## The biaxial strain in its plane required for a chosen film height in ZrTeSe (single layer)

The film height of ZrTeSe (single layer) depends on the biaxial strain in its plane. We seek the setting that gives 3.45 Å, within 0.01 Å, using calculations with PET-OMAD-S in UPET. Calculations are available only at the following settings: -2, -1, 0, +1 and +2 %.

At 0 %, the initial run gives 3.41 Å. This is too low. With a single run the direction is not yet known, so a second run is made at −1 %. It gives 3.45 Å. The result is within the tolerance, so the target of 3.45 Å is met and no further runs are needed.